Among 13 crystals that contain indium, we are looking for one with a volume per atom of 31.54 Å³, within 0.80 Å³. We compute the volume per atom for one crystal after another, using PBEsol in VASP 6.6.1.

The table below gives the mean atomic mass of each candidate, which we know in advance.

| candidate | structure | mean atomic mass (u) |
|---|---|---|
| Sc2Al2InN5 | Immm | 32.9 |
| SrMg2In | P4/mmm | 62.8 |
| Y2Sc2InN5 | Immm | 45.3 |
| Ga2InCu3O6 | C2/m | 45.1 |
| InCo2P | P2_1 | 65.9 |
| AlIn4BAs5P | Cm | 75.2 |
| Cs2InAgBr5Cl | I4mm | 92.3 |
| Al6GaInAs8 | Imm2 | 59.1 |
| LuMgZn3In3 | P-4m2 | 92.5 |
| Li4In2SbAs | Pmma | 56.8 |
| In4SbAs2P | Amm2 | 95.2 |
| GaInAsP | Ima2 | 72.6 |
| Ga2In3Sb5 | Cm | 109.3 |

For crystals that contain indium, earlier results suggest that a higher mean atomic mass mostly goes with a larger volume per atom. That tells us which candidate to try.

The first candidate is Al6GaInAs8, which gives 23.50 Å³.

This is below the target. The next crystal is AlIn4BAs5P, whose mean atomic mass of 75.2 u is higher. It gives 24.00 Å³.

As the result falls short of the target, LuMgZn3In3, with a higher mean atomic mass of 92.5 u, is calculated next and gives 19.56 Å³.

LuMgZn3In3 doesn't follow the rule of thumb, since its result lies further from the target. So there is more to it than the mean atomic mass. With the value below the target, Ga2In3Sb5 is tried next for its higher mean atomic mass of 109.3 u. The result is 32.11 Å³.

This result is close enough to 31.54 Å³, which makes it the crystal we were after.